# Tuning the mean nearest-neighbour distance of Sc3Al2N5 (R-3m) by biaxial strain in the (0001) plane

The task is to locate the biaxial strain in the (0001) plane at which Sc3Al2N5 (R-3m) reaches a mean nearest-neighbour distance of 2.146 Å, with a tolerance of 0.002 Å. Calculations were done with PET-OMat-S+D3(BJ) in UPET. Only the following settings can be checked: 0, +0.8, +1.6 and +2.4 %.

Starting at +2.4 % yields 2.165 Å. The value so far is too high. Since stretching a crystal usually moves its atoms apart, the next run moves to +0.8 %, which gives 2.145 Å. That is within tolerance of the target, so the search stops here. An exact value of 2.146 Å would correspond to roughly +0.880 %, interpolated between runs.